### Biaxial strain in the (0001) plane required for a target strain normal to the plane in ScSe (P-3m1)

At which biaxial strain in the (0001) plane does the strain normal to the plane of ScSe (P-3m1) come to 1.437 %, within 0.200 %? Calculations with PBE+D3(BJ) in VASP answer this. Only the settings -2, -1, +1 and +2 % can be used for the calculations.

A first run at −1 % gives 0.751 %. The value so far is too low. Since a crystal that is stretched in a plane usually gets thinner across it, the next run moves to −2 %, which gives 1.490 %. This is within the tolerance, so the search ends here after two runs.